The question here is at which biaxial strain in the (100) plane the density of Ga (Cmce) reaches 5.668 g/cm³, within 0.006 g/cm³. I answered it with SevenNet-l3i5 calculations in SevenNet. Keep in mind that we can run it at 0, +1.2, +2.4 and +3.6 %, and at no other setting.

At 0 %, the first calculation gave 5.687 g/cm³. Up to now the value is too high. It is known that stretching a crystal usually lowers its density. Following that, the search moves on to +2.4 %, where the result is 5.630 g/cm³. Drawing a straight line through the last two results puts the target at roughly +0.8 %. The closest setting I could use was +1.2 %, and it gave 5.656 g/cm³. The closest result comes from +1.2 %, at 5.656 g/cm³, and it still lies outside the tolerance. The target of 5.668 g/cm³ sits between the results for 0 % and +1.2 %, two neighbouring settings, and a straight line between those results would reach it at about +0.7 %.